The goal is the strain along [001] under uniaxial stress at which Zr3CN2 (Immm) has a density of 7.280 g/cm³, to within 0.008 g/cm³. Each run uses PBEsol in GPAW 26.7.0. Calculations can be done for -2, -1, 0, +1 and +2 % and for no other setting.

Start at 0 %. This gives 7.201 g/cm³. Current value: too low. Because stretching a crystal usually lowers its density, we move to −1 %. Result: 7.240 g/cm³. The linear estimate from the last two runs is about −2.0 %. We take −2 %, the nearest available, and obtain 7.280 g/cm³. This meets the target, 7.280 g/cm³, within the tolerance. The search took three runs.